Calculations with PBEsol, run in VASP 6.6.1, were used to find the biaxial strain in the (001) plane that brings the volume per atom of Nb2AsP (Cc) to 16.226 Å³, allowing a deviation of 0.030 Å³. Calculations for this entry are available only at -1.6, -0.8, 0, +0.8 and +1.6 %.

At +1.6 %, the starting point, the calculation yields 16.598 Å³. Given that stretching a crystal usually gives it more volume, a result that is too high calls for a move toward +0.8 %. The run there gives 16.441 Å³. By a linear estimate from the last two runs, the target should lie near −0.30 %. Using the closest available setting, 0 %, gives 16.325 Å³. Taking a straight line through the previous two runs, the target falls at about −0.68 %, and the closest setting that can be used, −0.8 %, produces 16.215 Å³. With this the result falls inside the tolerance, so no further runs are needed.